How the biaxial strain in the (0001) plane sets the in-plane stress of WMo2 (CdI2 type)

Our aim is an in-plane stress of -1.7 GPa for WMo2 (CdI2 type), within 0.4 GPa, by choosing the biaxial strain in the (0001) plane. We find the right setting through PET-MAD-S 1.6 calculations done with UPET 0.3.1. The settings open to us are limited to -1, -0.5, +0.5 and +1 %, so only these can be considered.

We start with -1 % and obtain -3.7 GPa.

We know that more stretching needs more tensile stress. With the current value too low, this points to +0.5 % as the next setting, and the run there gives 1.9 GPa.

By a linear estimate through the last two runs, the target lies near -0.46 %. The run at -0.5 %, the nearest available setting, gives -1.9 GPa.

This value is close enough to the target, so the search is finished.

All runs described above are summarised in the next table, in the order in which they were made.

| strain (%) | in-plane stress (GPa) |
|---|---|
| -1 | -3.7 |
| 0.5 | 1.9 |
| -0.5 | -1.9 |